From 13 crystals that contain titanium, a crystal with a bulk modulus of 155.6 GPa, within 5.0 GPa, was sought. Each candidate was calculated individually with PET-MAD-S 1.6 in UPET.

For each candidate, the mean nearest-neighbour distance was already available from earlier calculations and is listed here.

```
candidate,mean nearest-neighbour distance (Å)
TiAl3 (I4/mmm),2.706
ZrTiSi2 (Pmn2_1),2.528
Ti3VAl2N2 (P3m1),2.232
ZrTi3Si4 (P2_1/m),2.499
TiTa2N3 (I4/mmm),2.114
Zr2TiN3 (C2/m),2.211
Ti2V2WC5 (R3m),2.124
TiV2MoSi8 (Pmm2),2.465
TiRuCN (Cm),2.020
Zr2HfTi2N5 (R-3m),2.204
Zr2HfTiSi4 (Pm),2.552
TiAlWC (P-3m1),2.275
MgTi11Si8 (P4/m),2.501
```

Earlier results for crystals that contain titanium had shown a tendency for those with a larger mean nearest-neighbour distance to have a lower bulk modulus, and the search made use of this. A first calculation for MgTi11Si8 yielded a bulk modulus of 124.6 GPa. Since the value fell short of the target, the next candidate had a smaller mean nearest-neighbour distance. This was TiV2MoSi8 (2.465 Å), which gave 151.1 GPa. This value agreed with the target of 155.6 GPa within the tolerance, and the crystal was taken as the one sought.